Target mean nearest-neighbour distance for Sr2SnPbO6 (C2/m): search over the biaxial strain in the (001) plane

Calculations with PBE in Quantum ESPRESSO 7.5 are used to find at which biaxial strain in the (001) plane the mean nearest-neighbour distance of Sr2SnPbO6 (C2/m) comes to 2.193 Å, within 0.001 Å. Only the settings 0, +1.5, +3 and +4.5 % can be used.

We start at 0 %. The result is 2.185 Å. So far the value is too low. We know that stretching a crystal usually moves its atoms apart. The search therefore moves to +3 % and obtains 2.201 Å. A linear estimate from the last two runs puts the target near +1.5 %. We run at +1.5 %, the closest setting, and get 2.193 Å. This value is within the tolerance of the target. The search took three runs in total.